Among 11 crystals that contain tellurium, one with a bulk modulus of 73 GPa (tolerance 1 GPa) is wanted. Candidates are calculated singly with Stillinger-Weber in LAMMPS 22 Jul 2025.

Previous calculations provide the mean nearest-neighbour distance of every candidate, as listed below.

| candidate | structure | mean nearest-neighbour distance (Å) |
|---|---|---|
| Hg8Te2Se3S3 | P3m1 | 2.600 |
| Zn2CdHg2Te5 | Cm | 2.705 |
| Zn3CdTeSe2S | Cmm2 | 2.460 |
| Zn8Hg2Te4SeS5 | R3m | 2.461 |
| Zn5HgTe5Se | P3m1 | 2.608 |
| Cd4Te2SeS | Pmm2 | 2.637 |
| Zn2CdHg3Te6 | Cm | 2.707 |
| Zn3Cd3Te5Se | P3m1 | 2.654 |
| Cd3Hg3Te3Se2S | Cm | 2.631 |
| Zn6Cd2Te2SeS5 | Cmm2 | 2.441 |
| Zn4Hg4Te3SeS4 | P3m1 | 2.461 |

The choice of candidate follows a trend seen in earlier results for crystals that contain tellurium: a larger mean nearest-neighbour distance mostly comes with a lower bulk modulus.

1. The first candidate is Zn5HgTe5Se, with a bulk modulus of 53 GPa.
2. The result is below the target. We move to a smaller mean nearest-neighbour distance and try Zn4Hg4Te3SeS4 (2.461 Å), which gives 68 GPa.
3. Too low. The next candidate, Zn6Cd2Te2SeS5, has a smaller mean nearest-neighbour distance of 2.441 Å and gives 80 GPa.
4. Joining the last two results by a straight line gives a mean nearest-neighbour distance of about 2.453 Å. Zn3CdTeSe2S, with 2.460 Å, is nearest among those left and yields 73 GPa.

With this result, the sought crystal is found and the search is complete.